This search looks for the biaxial strain in the (110) plane that brings the minimum direct gap of KLi2BN2 (I4/mmm) to 3.96 eV. A deviation of up to 0.01 eV is accepted. All runs use WC in PySCF 2.15.1. Before these calculations, all structures had been relaxed with LDA. Calculations could be carried out at 0, +0.5, +1 and +1.5 % and at no other settings.

Run one is at 0 %, with a result of 4.05 eV. Since the first setting lies at one end of the range, a result that is too high leaves only one side open. The search moves to +1 %. This run gives 3.96 eV. The tolerance is met, and the search stops after two runs.